Matching the band gap of GaIn3AsP3 (Cm) to a target by changing the share of In replaced by Al

Calculations with PBE in VASP are used to find at which share of In replaced by Al the band gap of GaIn3AsP3 (Cm) comes to 1.55 eV, within 0.07 eV. The available settings are 0, 33.3, 66.7 and 100 %. No other settings can be run.

We start at 33.3 %. The result is 0.70 eV. This lies below the target. A second setting, 0 %, is tried to find the direction. The result is 0.16 eV. From a straight line through the last two points, the target lies at about 86 %. The run at 100 % gives 1.54 eV. The target is met within the tolerance, and the search is complete.